## Among crystals of three elements, a crystal with the wanted band gap

We are looking among 14 crystals of three elements for one with a band gap of 2.68 eV, to within 0.20 eV. Each candidate is calculated separately with RPBE in GPAW. The atomic positions and cell shapes used here were obtained earlier with PBE.

Below is the mean atomic mass of each candidate, known before the search starts.

| candidate | structure | mean atomic mass (u) |
|---|---|---|
| TaNbO5 | I4mm | 51 |
| YNbO4 | Pmc2_1 | 41 |
| Zn3CdS4 | P3m1 | 55 |
| ZrSi3O8 | Fmm2 | 25 |
| Li6MnCl8 | Fm-3m | 25 |
| Na6MnCl8 | Fm-3m | 32 |
| Mn3SnC | Pm-3m | 59 |
| Pb2SeS | P4/mmm | 131 |
| Si2GeO6 | C2 | 25 |
| Ta2ZnSi | Pmmm | 114 |
| Sc3GaO6 | R3 | 30 |
| Ca3SiSe | P3m1 | 45 |
| NbNO | I4_1md | 41 |
| Co3Ni5Si8 | Pm | 43 |

Earlier results for crystals of three elements show that those with a higher mean atomic mass mostly have a smaller band gap. We use this to guide the choice among the candidates.

We start with Ca3SiSe, which gives 0.90 eV. Too low. The next candidate is ZrSi3O8, with a lower mean atomic mass of 25 u, and it gives 4.85 eV. A straight line through the last two results puts the target at a mean atomic mass of about 36 u. Of the candidates left, Na6MnCl8 comes nearest (32 u), and it gives 2.71 eV. This is close enough: Na6MnCl8 gives 2.71 eV.